This entry searches 14 crystals of three elements for one with an effective electron mass of 0.59 mₑ, within 0.02 mₑ. Each candidate is calculated in turn with PBEsol in GPAW 26.7.0. For each candidate, the minimum direct gap is known from earlier calculations:

\begin{tabular}{lr}
\hline
candidate & minimum direct gap (eV) \\
\hline
TeH2O3 (P1) & 3.6 \\
MgHgS2 (R3m) & 0.8 \\
K4PCl (P-6m2) & 0.5 \\
Na3ScF6 (Fm-3m) & 5.7 \\
ZrSiSe4 (I4\_1/amd) & 0.9 \\
Mg3Te2Se (I-4m2) & 2.1 \\
Si2PbC3 (P6\_3mc) & 1.1 \\
GePbC2 (P-4m2) & 0.5 \\
Nb2Cd2O7 (Fd-3m) & 2.4 \\
Mg2SiO4 (I-42d) & 4.7 \\
CdSnO3 (R3c) & 0.7 \\
LiPt2S3 (R-3m) & 0.8 \\
HfSiO4 (P-4m2) & 2.2 \\
SiGeO4 (F-43m) & 4.0 \\
\hline
\end{tabular}

In earlier results for crystals of three elements, the ones with a larger minimum direct gap mostly had a larger effective electron mass as well. This serves as a guide for the search.

1. The search starts with TeH2O3, which gives 0.86 mₑ.
2. That is above the target. Next comes Si2PbC3, with a smaller minimum direct gap of 1.1 eV, and it gives 0.59 mₑ.

That matches 0.59 mₑ within the tolerance, so this crystal is the one sought, found after two runs.